Pressure and the maximum zone-centre phonon frequency without LO shift of In4SbAsP2 (P-4m2)

This section asks one question. What pressure gives In4SbAsP2 (P-4m2) a maximum zone-centre phonon frequency without LO shift of 313.35 cm⁻¹, within 2.00 cm⁻¹? Runs with PBEsol in VASP settle it. We can compute results at 0, 2, 4, 6 and 8 GPa, and at no other setting.

We start at 0 GPa. The result is 302.12 cm⁻¹. The search started from an extreme setting. That run gave a value that was too low. All remaining settings therefore lie on one side. The next choice was 4 GPa, which gave 323.28 cm⁻¹.

By a linear estimate from the last two runs, the target lies near 2.1 GPa. The closest setting is 2 GPa. Its result is 313.21 cm⁻¹. This is close enough to the target of 313.35 cm⁻¹. The search stops here.